The task in this exercise is to find the share of In replaced by Al that brings the mean nearest-neighbour distance of In4As3P (Amm2) to 2.4348 Å, to within 0.0070 Å, using PW91 as implemented in GPAW 26.7.0. Calculations are available only at the following settings: 0, 25, 50, 75 and 100 %.

At 75 %, the first result is 2.4528 Å. So far the value is above the target. A second point at 100 % gives 2.4354 Å. Since this result is within the tolerance of the target, no further run is needed.